## A crystal with the wanted effective electron mass among crystals of space group Amm2

Goal: among 12 crystals of space group Amm2, find one with an effective electron mass of 0.50 mₑ (tolerance 0.02 mₑ). Each candidate is calculated separately in CP2K 2026.2 at the PBEsol level.

Earlier calculations give the minimum direct gap of each candidate:

```
candidate     minimum direct gap (eV)
HfPbO3                            2.6
HfGeO3                            2.9
ZrHfPb2O6                         2.8
HfGeO4                            4.4
BaCaZr2O6                         3.6
GeSnO3                            2.2
SrCaSn2O6                         2.1
BaCaHf2O6                         4.1
K4Ag2BiAs                         1.2
BaCaTi2O6                         2.4
Al2GaInSbAs3                      0.3
Zr3HfO8                           4.2
```

Earlier results for crystals of space group Amm2 show that those with a larger minimum direct gap mostly have a larger effective electron mass. This guides the choice.

For HfGeO4, taken first, the effective electron mass is 0.73 mₑ. To bring the value down, HfGeO3 is chosen (minimum direct gap 2.9 eV, smaller). Result: 0.50 mₑ. This crystal fits the target, and the search ends after two runs.